Nb4As3P (C2): matching a target formation energy by varying the share of Nb replaced by Ta

The question was at which share of Nb replaced by Ta the formation energy of Nb4As3P (C2) reached -0.713 eV/atom, within 0.007 eV/atom. We answered it with PBE calculations in VASP. The answer had to come from runs at 0, 25, 50, 75 and 100 %. Those were the only settings allowed.

At 100 %, the first run gave -0.625 eV/atom. The first run had used the setting at one end of the range. Its result was too high. Only settings on one side were left. The next was 50 %. It gave -0.698 eV/atom. We had moved the right way, though not enough. A run at 25 % gave -0.731 eV/atom. We stopped here. The neighbours 25 % and 50 % gave results on either side of the target of -0.713 eV/atom, but both fell outside the tolerance. The closer was 50 %, at -0.698 eV/atom. Interpolating linearly between them gave roughly 39 %.